## Finding the strain along [110] under uniaxial stress that sets the product of resistivity and mean free path of LaIn3 (Cu3Au type)

This search looks for the strain along [110] under uniaxial stress at which the product of resistivity and mean free path of LaIn3 (Cu3Au type) comes to 13.2 ×10⁻¹⁶ Ω m², within 0.1 ×10⁻¹⁶ Ω m². Each run uses PBEsol in VASP 6.6.1. Only the values 0, +1.5, +3 and +4.5 % can be sampled in the calculations.

We start at 0 %. The result is 11.8 ×10⁻¹⁶ Ω m².

Run one used the outermost setting, and the value came out too low. The remaining settings are all on one side. The search moved to +1.5 %. This run gave 12.2 ×10⁻¹⁶ Ω m².

A straight line through the last two runs reaches the target at about +5.3 %. The nearest available setting is +4.5 %, which gives 13.2 ×10⁻¹⁶ Ω m².

This is within the tolerance of the target. The search ends here.

The table below lists all runs in the order in which they were made.

```
strain (%)  resistivity × mean free path (×10⁻¹⁶ Ω m²)
0                                                 11.8
1.5                                               12.2
4.5                                               13.2
```